**Matching a set band gap within crystals that contain magnesium**

Using HSE06@PBE in GPAW 26.7.0, the band gap is calculated candidate by candidate until one of the 8 crystals that contain magnesium comes within 0.1 eV of 3.6 eV. For the crystal structures, a prior relaxation with r2SCAN was used.

The following table lists the known mean atomic mass of each candidate.

| candidate | structure | mean atomic mass (u) |
|---|---|---|
| MgCdO2 | P4/mmm | 42 |
| MgZnS2 | R3m | 38 |
| MgInBiH6 | P3m1 | 39 |
| Mg2SiSnN4 | P2_1 | 31 |
| Mg3HgSe2S2 | Cm | 62 |
| CaMg2WO6 | P2_1/c | 37 |
| MgSnO2 | Pmmn | 44 |
| LaMgInO4 | I4mm | 49 |

Guided by earlier results for crystals that contain magnesium, the search assumes that a higher mean atomic mass mostly means a smaller band gap. Starting with MgCdO2, the calculation gives 1.8 eV. Since the value is below the target, a candidate with a lower mean atomic mass is chosen: Mg2SiSnN4, at 31 u. Its result is 3.6 eV. With this result, the search has found its crystal.